## Which of the crystals that contain selenium meets a set Fermi velocity

Among 9 crystals that contain selenium, one with a Fermi velocity of 5.9 ×10⁵ m/s, within 0.2 ×10⁵ m/s, was sought. Candidates were calculated one after another with PBE in GPAW 26.7.0. The table below records the mean nearest-neighbour distance of each candidate, taken from earlier calculations.

```
candidate,mean nearest-neighbour distance (Å)
NiCuSe2 (P3m1),2.334
InAuTeSe (R3m),2.718
Hg2TeSe (P4/mmm),2.986
CoPdSe2 (R-3m),2.377
FeAuSe2 (R3m),2.431
Ni2TeSe (P-6m2),2.570
Zn2TeSe (R-3m),2.745
HgSbSe2 (R-3m),2.952
AgSe (zinc blende),2.581
```

Among crystals that contain selenium, a larger mean nearest-neighbour distance had mostly gone with a higher Fermi velocity in earlier results. The search used this as a guide, within crystals that contain selenium only. First, FeAuSe2 was calculated. Its Fermi velocity came out as 2.2 ×10⁵ m/s. Below target, so the search moved to a larger mean nearest-neighbour distance: HgSbSe2 (2.952 Å) gave 6.7 ×10⁵ m/s. The result lay above the target. The next candidate, Zn2TeSe, had a smaller mean nearest-neighbour distance (2.745 Å) and gave 5.9 ×10⁵ m/s. The match was found here, after three runs.